Tuning the mean nearest-neighbour distance of TiCo (CsCl type) by strain along [111] under uniaxial stress

Calculations with PET-OMat-S in UPET were used to determine the strain along [111] under uniaxial stress for which TiCo (CsCl type) reaches a mean nearest-neighbour distance of 2.546 Å, within 0.003 Å. Calculations are available only at -2.25, -1.5, -0.75 and 0 %, so the answer is limited to these settings.

The first run, at 0 %, gives 2.583 Å.

Given that stretching a crystal usually moves its atoms apart, a value that is too high points toward −1.5 %, and the run there gave 2.544 Å.

This is within the tolerance, which ends the search after two runs.